For TiTaNb2N4 (P4/mmm), we want to find the pressure at which the lattice parameter a comes to 3.0684 Å, within 0.0009 Å. We answer this with calculations using PBEsol in GPAW. The settings available to us are limited to 0, 1.5, 3, 4.5 and 6 GPa, so the search has to stay within these values.

We begin at 3 GPa. This first run gives 3.0641 Å.

The value so far is too low. We know that pressure usually shortens the lattice parameters, so the next setting should lie on the side this points to. We try 1.5 GPa, which gives 3.0686 Å.

That result lies within the tolerance, and we can stop here. The search took two runs.